For WN2 (P-6m2), the strain along [1-100] under uniaxial stress giving a maximum zone-centre phonon frequency without LO shift of 1052.96 cm⁻¹ within 0.70 cm⁻¹ is located with PBE calculations in VASP. The settings available for runs are limited to -1, 0, +1 and +2 %.

A first run is made at 0 %, giving 1056.99 cm⁻¹. Too high. A second run at +2 % is needed to establish the direction and gives 1048.12 cm⁻¹. A straight line through the last two runs reaches the target at about +0.9 %. The nearest available setting is +1 %, which gives 1052.55 cm⁻¹. Since the target is reached within the tolerance, the search is complete.